### Biaxial strain in the (0001) plane required for a target density in ScGe2SbTe5 (P3m1)

To find at which biaxial strain in the (0001) plane the density of ScGe2SbTe5 (P3m1) comes to 6.085 g/cm³, within 0.010 g/cm³, we ran calculations with rev-vdW-DF2 in VASP. Runs are possible at -2, -1, 0, +1 and +2 % and at no other setting.

At 0 %, the first calculation gives 6.011 g/cm³. So far the result is too low. It is known that stretching a crystal usually lowers its density, and this points to -1 % as the next setting. That run gives 6.084 g/cm³. This is within the tolerance, so the search ends here after two runs.